Mean nearest-neighbour distance of LiAlS2 (P3m1) as a function of biaxial strain in the (0001) plane

The biaxial strain in the (0001) plane at which LiAlS2 (P3m1) attains a mean nearest-neighbour distance of 2.214 Å, within 0.002 Å, is sought through calculations with WC in GPAW. The runs are restricted to -3, -1.5, 0, +1.5 and +3 %.

The first run, at 0 %, gives 2.233 Å. It is known that stretching a crystal usually moves its atoms apart. As the value obtained so far is too high, -1.5 % is chosen next and yields 2.223 Å. A straight line through the last two runs reaches the target at about -2.8 %, and the nearest available setting, -3 %, gives 2.214 Å. The target of 2.214 Å is thus met within the tolerance.

The table below gives every run in sequence.

| strain (%) | mean nearest-neighbour distance (Å) |
|---|---|
| 0 | 2.233 |
| -1.5 | 2.223 |
| -3 | 2.214 |